At which biaxial strain in the (001) plane does the density of FeSe (Cmme) reach 6.033 g/cm³, within 0.006 g/cm³? Calculations with rev-vdW-DF2 in VASP 6.6.1 answer this. Calculations are available only at the following settings: 0, +0.5, +1 and +1.5 %.

Starting at 0 %, we find 6.104 g/cm³. It helps here to recall that stretching a crystal usually lowers its density. The value obtained so far is too high, so the next run uses +0.5 %, on the side this indicates, and yields 6.072 g/cm³. A linear estimate from the last two runs places the target near +1.11 %. We take the nearest available setting, +1 %, and obtain 6.043 g/cm³. The step was in the right direction but too short. A run further on, at +1.5 %, gives 6.015 g/cm³. Here the search finds no suitable setting. The target of 6.033 g/cm³ falls between the results for +1 % and +1.5 %, yet both miss it by more than the tolerance. The best available choice is +1 %, with 6.043 g/cm³. Linear interpolation between the two results suggests the target would be met at about +1.18 %.